### Density of states near the Fermi level of NiGe (Pnma) as a function of thickness of a film with (110) faces

Calculations with SIESTA at the PBEsol level are used to find the thickness of a film with (110) faces at which NiGe (Pnma) has a density of states near the Fermi level of 0.457 states/eV per atom ± 0.010 states/eV per atom. No runs are provided outside the set 4.3, 5.8, 7.2 and 8.7 Å.

The search starts at 7.2 Å, which gives 0.549 states/eV per atom.

Too high. To find the direction, the next run is made at 8.7 Å, giving 0.455 states/eV per atom.

This is within the tolerance, and the search ends.